The task is to find a biaxial strain in the (0001) plane for Hg2SeS (P3m1). At that biaxial strain in the (0001) plane, the density should be 7.86 g/cm³, within 0.02 g/cm³. Calculations with LDA in SIESTA answer this. The settings at which a calculation may be performed are restricted to -2.4, -1.2, 0, +1.2 and +2.4 %.

Start at 0 %. The result is 8.00 g/cm³. So far the result was too high. It is known that stretching a crystal usually lowers its density. That pointed to +1.2 % as the next setting. The run gave 7.92 g/cm³.

The last two runs give a straight line. That line hits the target at roughly +2.1 %. So the next run is at +2.4 %. It yields 7.85 g/cm³. The target is met within the tolerance. That ends the search after three runs.